The aim of this part of the work was to locate the biaxial strain in the (0001) plane for which the minimum direct gap of SiC (P3m1) equals 2.74 eV within a tolerance of 0.01 eV. The calculations were carried out with PBEsol in VASP 6.6.1. Since runs are possible only at -3.6, -2.4, -1.2 and 0 %, the answer is restricted to these values.

Starting at 0 %, we obtain 2.80 eV. With the first run at the edge of the range giving too high a value, the search could continue in one direction only, and the run at -1.2 % then gave 2.78 eV. Drawing a straight line through the last two points suggests that the target is reached at roughly -3.6 %. At the nearest available setting, -3.6 %, the calculation yields 2.67 eV. A straight line through the last two results reaches the target at about -2.1 %. The nearest available setting is -2.4 %, which gives 2.74 eV. This is close enough to the target of 2.74 eV to fall within the tolerance, which ended the search.